## Biaxial strain in the (001) plane as a means of setting the volume per atom of ZrSiO4 (I4_1/a)

The question addressed here is what biaxial strain in the (001) plane gives ZrSiO4 (I4_1/a) a volume per atom of 9.87 Å³, within 0.01 Å³. It is answered by a sequence of SevenNet-0+D3(BJ) calculations in SevenNet 0.13.0. Calculations are available only at the following settings: -1, -0.5, 0, +0.5 and +1 %.

The first run, at 0 %, gives 9.96 Å³.

So far the result is too high. It is known that stretching a crystal usually gives it more volume. The search therefore moves to -1 %, which yields 9.85 Å³.

With the target enclosed by the runs at -1 % and 0 %, the following calculation is made at the intermediate setting -0.5 %, giving 9.91 Å³.

Although the target of 9.87 Å³ lies between the results for -1 % and -0.5 %, two adjacent settings, neither result is within the tolerance, and no further setting remains. Of the two, -1 % is closer, with 9.85 Å³. A linear estimate places the target at about -0.83 %.